Setting the band gap of ZnAl2O4 (spinel) through the pressure

At what pressure does ZnAl2O4 (spinel) reach a band gap of 6.149 eV, to within 0.020 eV? I run HSE06@PBE calculations in GPAW 26.7.0 to answer that. The structures come from an earlier relaxation with PBEsol, not with the method used here. The available runs cover 0, 3, 6 and 12 GPa, with nothing in between.

At 0 GPa, the first run comes out at 5.950 eV.
A value below the target came from the very first run, which used an extreme setting. Only the settings on the opposite side are left, and 6 GPa is tried next, giving 6.198 eV.
The target sits between what 0 GPa and 6 GPa give. I run 3 GPa, between them, which gives 6.078 eV.
Although 6.149 eV falls between the results for the neighbouring settings 3 GPa and 6 GPa, neither of them comes within the tolerance, so the search ends without a match. Of the two, 6 GPa comes closest with 6.198 eV, and interpolating linearly between them puts the target near 4.8 GPa.

I put all the runs described so far into the following table, in the order I made them.

```
pressure (GPa),band gap (eV)
0,5.950
6,6.198
3,6.078
```